We looked for the share of Se replaced by S that brings the lattice parameter b of GeSnTeSe (R3m) to 4.1799 Å, with a tolerance of 0.0030 Å, using PBEsol in the unnamed plane-wave code. Only the settings 0, 33.3, 66.7 and 100 % were possible for the runs.

The first run, at 33.3 %, gives 4.1578 Å.

The value is below the target, but from a single run we do not know in which direction to move. A second run at 0 % gives 4.1800 Å.

This meets the target of 4.1799 Å within the tolerance, which ends the search.